Looking through crystals with the rock-salt structure for a suitable Young's modulus

Using VASP with rev-vdW-DF2, the Young's modulus is calculated for one candidate at a time, to find which of 14 crystals with the rock-salt structure has a value of 86.51 GPa, within 10.00 GPa. The table below lists the mean nearest-neighbour distance of each candidate, taken from earlier calculations.

```
candidate  mean nearest-neighbour distance (Å)
InN                                      2.341
PbTe                                     3.258
ScN                                      2.247
PbS                                      2.982
NiO                                      2.076
SnSe                                     3.013
SnS                                      2.906
MgO                                      2.111
BN                                       1.750
CO                                       1.983
GeS                                      2.705
ZnO                                      2.154
GeSe                                     2.820
MgS                                      2.599
```

Earlier results for crystals with the rock-salt structure show that those with a larger mean nearest-neighbour distance mostly have a lower value of the Young's modulus. This was used to guide the choice of candidates.

The first candidate is CO, and its Young's modulus comes out as 290.28 GPa. Since the result is above the target, a crystal with a larger mean nearest-neighbour distance is chosen next. This is MgS, whose mean nearest-neighbour distance is 2.599 Å, and it gives 134.70 GPa. A linear estimate points to a mean nearest-neighbour distance of about 2.790 Å. Among the remaining crystals, GeSe is closest (2.820 Å). For it, 106.42 GPa is found. A straight line through the two latest results points to a mean nearest-neighbour distance near 2.976 Å. The remaining candidate closest to this is PbS (2.982 Å). The calculation yields 80.14 GPa. This result is close enough to the target of 86.51 GPa, so the search ends with this crystal after four runs.